## The share of Ti replaced by Mo at which Ti3Co2Si3 (Cmcm) reaches a chosen density

I looked for the share of Ti replaced by Mo at which Ti3Co2Si3 (Cmcm) has a density of 5.2 g/cm³, allowing 0.1 g/cm³ either way, using PBE in the unnamed plane-wave code. As it stands, we can compute results at 0, 33.3, 66.7, 83.3 and 100 % and at no other settings.

A first run at 100 % gave a value of 7.7 g/cm³. With the extreme setting of the first run giving too high a result, every remaining candidate lay on a single side of it. Of these, 83.3 % was tried next, and the calculation returned 7.3 g/cm³. The direction was right, though the step was too small. A run further on, at 66.7 %, gave 6.9 g/cm³. This was a step in the right direction but not a sufficient one, so I went on to 33.3 %. It gave 6.1 g/cm³. That moved in the right direction but fell short, so the next run was further on, at 0 %, giving 5.3 g/cm³. As this is within the tolerance, no further runs were needed. The search took five runs in total.